# Finding the biaxial strain in the (0001) plane that gives TiS2 (CdI2 type) a chosen maximum zone-centre phonon frequency without LO shift

At which biaxial strain in the (0001) plane does the maximum zone-centre phonon frequency without LO shift of TiS2 (CdI2 type) reach 378 cm⁻¹, within 1 cm⁻¹? This is answered by calculations with rev-vdW-DF2 in Quantum ESPRESSO 7.5. Within this protocol, a run can be made at each of -1, 0, +1 and +2 %, and at no setting outside this list.

We begin at 0 %, which yields 372 cm⁻¹.

A second run at +1 % is needed, as the value is too low and one point alone cannot show which way to go. It yields 365 cm⁻¹.

Assuming a straight-line dependence through the last two runs, the target would be met at about -0.9 %. At -1 %, the nearest available setting, the result is 378 cm⁻¹.

This value satisfies the tolerance, so the protocol stops at this point.

To close the protocol, the runs are listed below in the same order in which they were made.

| strain (%) | max. phonon at Γ, no LO shift (cm⁻¹) |
|---|---|
| 0 | 372 |
| 1 | 365 |
| -1 | 378 |